## Searching crystals that contain hafnium for a target maximum atomic spin moment

The question is which of 8 crystals that contain hafnium has a maximum atomic spin moment of 1.57 μB, within 0.05 μB. The maximum atomic spin moment is calculated with LDA in Quantum ESPRESSO, one candidate at a time.

The following table collects the density of states near the Fermi level of each candidate from earlier calculations.

| candidate | DOS within 0.2 eV of the Fermi level (states/eV per atom) |
|---|---|
| HfTiNbO6 (P3m1) | 0.480 |
| HfCoSi (half-Heusler) | 1.721 |
| Hf2NbCr2N5 (R3m) | 0.442 |
| HfTiVO6 (P3m1) | 0.315 |
| HfTaCrN3 (P3m1) | 0.377 |
| Sr2HfFeO6 (Fm-3m) | 0.329 |
| SrHfFe2O6 (P4/mmm) | 0.528 |
| HfTiSi (half-Heusler) | 1.889 |

Earlier results for crystals that contain hafnium show that those with a higher density of states near the Fermi level mostly have a smaller maximum atomic spin moment, and this guides the choice of candidates.

1. Calculation starts with HfTiSi, whose maximum atomic spin moment comes out at 0.55 μB.
2. The value is too low, which points to a lower density of states near the Fermi level. The next candidate, SrHfFe2O6 at 0.528 states/eV per atom, gives 1.31 μB.
3. Since the result falls short of the target, the next choice is Sr2HfFeO6, whose density of states near the Fermi level of 0.329 states/eV per atom is lower. It yields 1.53 μB.

This is the crystal that matches 1.57 μB, found after three runs.